### Finding the biaxial strain in the (100) plane that gives ZrO2 (Pca2_1) the desired band gap

The aim here is to find the biaxial strain in the (100) plane at which the band gap of ZrO2 (Pca2_1) reaches 3.575 eV within 0.010 eV, using PBE calculations in the unnamed code. Runs are available at 0, +1, +2 and +3 % and at no other settings, which means the setting in question can only be one of these.

The initial run is made at +1 % and gives 3.775 eV.

Since the value is too high and one run cannot indicate the direction, a second calculation is carried out at +3 %, with a result of 3.577 eV.

This lies within the tolerance, so the search ends here after two runs.